Using VASP with LAK, we calculate the band gap of 11 crystals of space group Imma one by one until one comes to 3.337 eV, within 0.100 eV. Structures used here come from earlier relaxations with PBE. The following table gives the known mean atomic mass for all candidates.

```
candidate  mean atomic mass (u)
Sn2BiSbO7                  61.8
Mg2SnO4                    33.0
AlInO3                     38.0
HfVMn                      94.8
Sc3GaN4                    32.6
LaAlRu                     89.0
TiSnS4                     49.1
LaMnCo                     84.3
GaTlAu                    157.0
BaSrI2F2                   86.1
TiBrCl                     54.4
```

Among crystals of space group Imma, a higher mean atomic mass has mostly gone with a smaller band gap in earlier results, and the search uses this as a guide.

1. First, TiBrCl: the result is 1.945 eV.
2. To raise the value, the next candidate has a lower mean atomic mass. This is Mg2SnO4 at 33.0 u, giving 3.353 eV.

That meets the target of 3.337 eV within the tolerance. The search ends here, after two runs.